This search goes through 9 crystals of space group P-6m2 that contain niobium looking for a density of states near the Fermi level of 1.1 states/eV per atom within 0.1 states/eV per atom. The density of states near the Fermi level of each candidate comes from a separate PBE calculation in SIESTA. The table below lists the volume per atom of each candidate, taken from earlier calculations.

```
candidate  volume per atom (Å³)
NbW2CN2                  10.606
Na2NbZnO4                14.281
HfNbNi6                  12.603
TaNb2CN2                 11.181
Ta2Nb3C5                 11.665
ScTi6Nb                  18.197
Nb2VN3                   10.289
Nb2WCN2                  10.963
Zr7Nb2                   22.092
```

Earlier results for crystals of space group P-6m2 that contain niobium show that those with a larger volume per atom mostly have a higher density of states near the Fermi level. This guides which candidate to try next.

To begin, we calculate Na2NbZnO4 and obtain 0.1 states/eV per atom.

Below target. Going to a larger volume per atom, we calculate Zr7Nb2 (22.092 Å³) and get 1.2 states/eV per atom.

The result lies within the tolerance, which makes this crystal the answer.